**NaH (rock salt): finding the share of Na replaced by K that gives the wanted shear modulus**

This report tracks a search: we vary the share of Na replaced by K for NaH (rock salt) until its shear modulus reaches 12.11 GPa within 0.50 GPa, calculating with PBEsol in VASP. We restrict the search to 0, 25, 50, 75 and 100 %, since the setup allows runs at these settings only.

The first run, at 25 %, gives 16.41 GPa.

This is too high, and one run does not show which way to go, so we make a second run at 75 %. It gives 12.38 GPa.

The value is close enough to 12.11 GPa, so no further runs follow.